Finding the pressure that gives TiTaRu2 (P4/mmm) a chosen volume per atom

The task: find the pressure at which TiTaRu2 (P4/mmm) has a volume per atom of 14.53 Å³, within 0.02 Å³. We calculate with PBEsol in VASP 6.6.1. Here the calculation accepts only a few settings, namely 0, 2, 4 and 8 GPa.

A first calculation at 0 GPa gives 14.76 Å³. So far the result is too high. We know that pressure lowers the volume per atom. This points us to 4 GPa, and the run there gives 14.54 Å³. That value lies close enough to the target, 14.53 Å³, and we stop after two runs.